### Biaxial strain in the (010) plane required for a given volume per atom of Ti2VMoN4 (Cm)

This memo describes a search for the biaxial strain in the (010) plane at which Ti2VMoN4 (Cm) has a volume per atom of 9.906 Å³, with a tolerance of 0.020 Å³. The calculations use PBE in VASP. Calculations are available only at the following settings: 0, +1.2, +2.4 and +3.6 %.

At 0 %, the initial run gives 9.575 Å³. The value so far is too low. Since stretching a crystal usually gives it more volume, the next run uses +1.2 %, which gives 9.729 Å³. The linear estimate based on the last two runs is approximately +2.6 %. The closest setting that can be used is +2.4 %, and it yields 9.892 Å³. The result agrees with the target of 9.906 Å³ within the tolerance, so no further runs are needed.

The following table records all runs described above, in chronological order.

```
strain (%),volume per atom (Å³)
0,9.575
1.2,9.729
2.4,9.892
```